The aim is to find, among 11 crystals that contain strontium, one with a formation energy of −2.8741 eV/atom, within 0.0800 eV/atom. Candidates are calculated one by one with r2SCAN in the unnamed plane-wave code.

The volume per atom of every candidate is known from earlier calculations:

```
candidate,structure,volume per atom (Å³)
BaSr2Fe3O9,P-3m1,11.57
Ba2SrCaAg4Bi4,C2/m,30.91
BaSrCuO3,Pmmn,15.71
SrRu2PbO6,Pmn2_1,12.26
BaSrO4,I422,15.08
NaSrInHg,P4/nmm,29.19
SrSi2,P4_332,23.30
NaSrIn2,Heusler,29.76
SrZn3Ga,I4mm,20.07
SrNbAl2O6,I-42m,9.99
SrPbO2,P-3m1,17.23
```

For crystals that contain strontium, earlier results show volume per atom and formation energy mostly rising together. A larger volume per atom therefore points to a higher formation energy.

The first run, on Ba2SrCaAg4Bi4, yields −0.7338 eV/atom.

Too high, so the search moves to a smaller volume per atom and takes SrRu2PbO6 (12.26 Å³), which yields −1.5937 eV/atom.

Since the result lies above the target, SrNbAl2O6 comes next, with a smaller volume per atom of 9.99 Å³. Its value is −2.9092 eV/atom.

With this result, the crystal sought is found after three runs.